# Pressure required for a target lattice parameter a in HfNbNi2 (P4/mmm)

This record addresses the following question: at which pressure does the lattice parameter a of HfNbNi2 (P4/mmm) reach 3.058 Å, within 0.003 Å? The answer is determined by calculations with PBE in CP2K 2026.2. The search is restricted to the computed settings, namely 0, 3, 6 and 9 GPa.

A first calculation at 0 GPa gives 3.097 Å. As pressure usually shortens the lattice parameters, and the value obtained so far was too high, the search continued with 6 GPa. The result was 3.059 Å. This is within the tolerance, and the search ends here.